For Mg (Cmcm), the share of Mg replaced by Ag is varied until the density of states near the Fermi level reaches 0.298 states/eV per atom within 0.005 states/eV per atom, with each run calculated by PBE in VASP. At settings other than 0, 25, 50, 75 and 100 %, no runs could be done.

A first run at 0 % results in 0.412 states/eV per atom. With the first run at the limit of the range and its value too high, only the settings on the far side were left to try. 25 % came next and gave 0.316 states/eV per atom. This moved toward the target without reaching it, so we go further to 50 %, which gives 0.311 states/eV per atom. The last step was in the right direction but too short. Continuing to 75 % gives 0.299 states/eV per atom. This meets the target within the tolerance, which ended the search.

The table below lists all runs described above, in the order in which they were made.

```
share replaced (%)  DOS within 0.4 eV of the Fermi level (states/eV per atom)
0                                                                       0.412
25                                                                      0.316
50                                                                      0.311
75                                                                      0.299
```